Crystals of space group R3 and their densities of states near the Fermi level: finding the one we needed

Here the task was to find, among 12 crystals of space group R3, a crystal with a density of states near the Fermi level of 0.285 states/eV per atom (tolerance 0.010 states/eV per atom). We worked through them one by one with LAK calculations in VASP 6.6.1. The geometries came from an earlier relaxation with PBE. The mean atomic mass of every candidate was already known and was listed as follows.

\begin{tabular}{lr}
\hline
candidate & mean atomic mass (u) \\
\hline
Li2NbOsO6 & 39 \\
Fe2RuBiO6 & 52 \\
Ti2RuBiO6 & 50 \\
Mn3FeGe4 & 64 \\
NbMn2AlS6 & 42 \\
Pd4Si3Ge & 73 \\
Sc2RuBiO6 & 50 \\
ScTiBi2O6 & 61 \\
Li2VOsO6 & 35 \\
Ni3PtSi4 & 60 \\
Nb2Ag2Se3O3 & 69 \\
Co3PtSi4 & 61 \\
\hline
\end{tabular}

The choice was guided by earlier results for crystals of space group R3, where those with a higher mean atomic mass mostly had a lower density of states near the Fermi level.

1. We picked Fe2RuBiO6 to start with, and it came out at 0.468 states/eV per atom.
2. Since the result was above the target, we moved to a higher mean atomic mass and took Nb2Ag2Se3O3 (69 u), which gave 0.462 states/eV per atom.
3. With the result above the target, we chose Pd4Si3Ge, which had a higher mean atomic mass at 73 u, and got 0.284 states/eV per atom.

That matched 0.285 states/eV per atom, which made this the crystal we had been after.